Screening crystals that contain aluminium by effective hole mass

Among 12 crystals that contain aluminium, the aim was to find one whose effective hole mass is 0.272 mₑ, give or take 0.050 mₑ. Each candidate was calculated in turn with PBE, using CP2K 2026.2. For the geometries, I used structures that had been relaxed with PBEsol beforehand. The candidates' band gaps, from calculations done earlier, are set out in this table:

| candidate | structure | band gap (eV) |
|---|---|---|
| Al5Sb2P3 | I-4m2 | 0.89 |
| TaAlPb2O6 | Pmm2 | 1.58 |
| Y2Sc3AlN6 | Cm | 0.33 |
| Al3Ga2BN6 | P31m | 3.39 |
| ScAlGaInS6 | R3 | 1.24 |
| Al4GaInSb6 | P3m1 | 0.32 |
| AlGa4N5 | I-4 | 2.20 |
| AlGaB2O6 | R-3 | 4.96 |
| Y4AlGaAs6 | P3m1 | 0.56 |
| LaY3Al4O12 | Im-3m | 2.99 |
| TaAlO4 | Pbcn | 3.37 |
| Al2GaInP4 | P3m1 | 1.19 |

I chose candidates with one trend in mind: in earlier results for crystals that contain aluminium, those with a larger band gap tend to have a larger effective hole mass. For TaAlPb2O6, the first candidate, the effective hole mass came out as 0.472 mₑ. With the result too high, I turned to Al5Sb2P3, which has a smaller band gap (0.89 eV), and obtained 0.265 mₑ. This crystal fits the target, so no further candidates needed checking.